# Controlling the volume per atom of Al3InP4 (Amm2) through the strain along [100] under uniaxial stress

We searched for the strain along [100] under uniaxial stress that brought the volume per atom of Al3InP4 (Amm2) to 22.22 Å³, within 0.01 Å³, using PET-OMat-S calculations performed with UPET. The grid of settings comprised 0, +0.75, +1.5 and +2.25 % only.

The search began at 0 %, where the value was 22.14 Å³.

The value obtained so far was too low. Since stretching a crystal usually gives it more volume, the next run used +1.5 %, which gave 22.29 Å³.

A linear estimate from the last two runs placed the target near +0.80 %, so the next run was made at +0.75 %, the closest available setting. It gave 22.22 Å³.

With 22.22 Å³ at +0.75 %, the target was reached after three runs.